We now seek, among 12 crystals of three elements, a crystal with a maximum zone-centre phonon frequency without LO shift of 408.50 cm⁻¹, allowing 9.00 cm⁻¹. The maximum zone-centre phonon frequency without LO shift is obtained with r2SCAN+D3(BJ) in VASP 6.6.1 for one candidate after another.

For each candidate, the volume per atom is already known from previous calculations, and the table below gathers them.

```
candidate  structure  volume per atom (Å³)
In2TeSe        P-6m2                32.813
WSeS          P6_3mc                19.172
Bi4TeSe5          Cm                30.069
SnPbBr6         P312                35.950
P2Te2Se         R-3m                24.148
MoTeSe         P-6m2                22.799
H3C4S         P2_1/c                11.300
In2TeSe          R3m                32.629
Al4As3P        P-43m                21.951
In2SeS         P-6m2                28.043
Ga2SeS           R3m                23.058
SnSeS         P6_3mc                24.531
```

For crystals of three elements, previous results indicate that the volume per atom and the maximum zone-centre phonon frequency without LO shift tend to move in opposite directions, those with a larger volume per atom mostly having a lower maximum zone-centre phonon frequency without LO shift. We use this to pick candidates.

Starting with SnPbBr6, we find a maximum zone-centre phonon frequency without LO shift of 203.26 cm⁻¹. Since the value is too low, the next candidate is In2TeSe (R3m), with a smaller volume per atom of 32.629 Å³. Its result is 213.74 cm⁻¹. To bring the value up, we move to a smaller volume per atom and take In2SeS, at 28.043 Å³. The calculation gives 281.20 cm⁻¹. A straight line through the last two results puts the target at a volume per atom of about 19.389 Å³. Of the remaining candidates, WSeS comes nearest, at 19.172 Å³, and it gives 423.12 cm⁻¹. A linear estimate from the last two results places the target near a volume per atom of 20.086 Å³. The closest candidate left is Al4As3P, with 21.951 Å³. It yields 407.91 cm⁻¹. With this, the crystal that matches the target of 408.50 cm⁻¹ has been found.